We look for the shear strain between [100] and [010] at which CoNi3SiGe3 (Pm) has a mean nearest-neighbour distance of 2.316 Å, within 0.001 Å, using PBE calculations in SIESTA. Calculations are available only at the following settings: 0, +2.25, +4.5 and +6.75 %.

We start at 0 % and obtain 2.339 Å. Starting at an extreme setting gave a value above the target. The remaining candidates therefore all lie on one side, and +4.5 % is tried next. The result is 2.326 Å. The last two runs, joined by a straight line, point to about +8.0 %. The run at +6.75 %, the nearest setting, gives 2.316 Å. That falls within the tolerance, which ends the search. It took three runs in total.